My question here is which of 15 crystals that contain gallium reaches a minimum direct gap of 2.85 eV, with a tolerance of 0.10 eV. I answered it by calculating candidates one after another with WC in Quantum ESPRESSO. Before these calculations, I relaxed the structures with a different method, PBEsol.

The table below gives the mean atomic mass of every candidate, which was known before the search began.

```
candidate    structure  mean atomic mass (u)
MgGaInO4           R3m                 38.98
Ga2CdO4            R3m                 45.12
InGaZnO4           R3m                 44.85
GaInBi2O6        P-6m2                 69.85
Al2GaN3           Immm                 27.62
Al2GaInP4          R3m                 45.30
ScAl2GaN4        P-42m                 28.08
YGa4BN6           P3m1                 38.55
Sc3Zn2GaO8        R-3m                 33.10
YGa4InN6          P3m1                 47.22
Sc4GaN5           R-3m                 31.96
Al5GaN6           P3m1                 24.06
Sc2GaInO6        P-6m2                 37.04
Y2ScGaN4         P-42m                 43.56
Na2GaH4ClO4     P4/nmm                 18.27
```

In earlier results for crystals that contain gallium, the mean atomic mass and the minimum direct gap have mostly moved in opposite directions, a higher mean atomic mass going with a smaller minimum direct gap. I follow this trend in picking the next candidate.

A first calculation, for Sc2GaInO6, gives 2.55 eV.

Since the value falls short of the target, the next candidate should have a lower mean atomic mass. I chose Sc3Zn2GaO8 (33.10 u) and obtained 2.91 eV.

This is the crystal I was looking for, so the search ends here, after two runs.